## Candidates for a given formation energy among crystals of space group P3m1 that contain sulfur

Among 8 crystals of space group P3m1 that contain sulfur, a crystal with a formation energy of -0.367 eV/atom, within 0.010 eV/atom, is sought. Candidates are calculated one after the other with PBE+D3(BJ) in Quantum ESPRESSO 7.5.

Each candidate is listed below with its mean atomic mass, which was known beforehand.

```
candidate    mean atomic mass (u)
Al8Te2Se3S3                    50
Al4SeS3                        35
Cd6SeS5                        76
GaIn3Se2S2                     80
Ga4TeSeS2                      69
SnSeS                          77
GaTlS2                         85
BiAsS2                         87
```

The selection is guided by a trend seen in earlier results for crystals of space group P3m1 that contain sulfur: where the mean atomic mass is higher, the formation energy is mostly higher as well.

A first calculation was made for BiAsS2, giving -0.234 eV/atom. That is too high, so the next candidate should have a lower mean atomic mass: Ga4TeSeS2, with a mean atomic mass of 69 u. It gives -0.534 eV/atom. Drawing a straight line through the last two results gives a mean atomic mass of about 79 u for the target. Among those left, GaIn3Se2S2 (80 u) is nearest, and it yielded -0.532 eV/atom. Since the result was too low, GaTlS2 was chosen next for its higher mean atomic mass of 85 u. A value of -0.409 eV/atom was obtained. The search has been concluded without a match. On the basis of the results obtained so far and the rule used to guide the search, the wanted crystal is expected to have a mean atomic mass between 85 u and 87 u, but none of the untried candidates falls in that range. The closest result, -0.409 eV/atom, was obtained for GaTlS2.